Picking a crystal with a given mean nearest-neighbour distance from crystals of three elements

The question here is which of 10 crystals of three elements has a mean nearest-neighbour distance of 2.532 Å, within 0.030 Å. We calculate the mean nearest-neighbour distance for one candidate at a time with PBE in VASP 6.6.1. The mean atomic mass is already known for every candidate, as listed below.

| candidate | structure | mean atomic mass (u) |
|---|---|---|
| ZrWGe2 | Immm | 105.08 |
| MgCu2O3 | P3m1 | 33.23 |
| Al7Sb3As4 | R3m | 60.99 |
| CoNi3Pt2 | C2/m | 104.20 |
| ScGaO3 | R-3 | 32.54 |
| Na3SeS2 | P4/mmm | 35.34 |
| NbFeS4 | Cmmm | 46.17 |
| K2PtBr6 | Fm-3m | 83.63 |
| Co8Si7Ge | R3 | 46.29 |
| CaZn2N2 | P-3m1 | 39.77 |

The choice is guided by a trend seen in earlier results for crystals of three elements: the ones with a higher mean atomic mass mostly have a larger mean nearest-neighbour distance.

Our first calculation is for CaZn2N2. The result is 2.189 Å. That is too low. The next candidate, Al7Sb3As4, has a higher mean atomic mass (60.99 u) and gives 2.536 Å. This is close enough to the target of 2.532 Å, so the search ends with this crystal after two runs.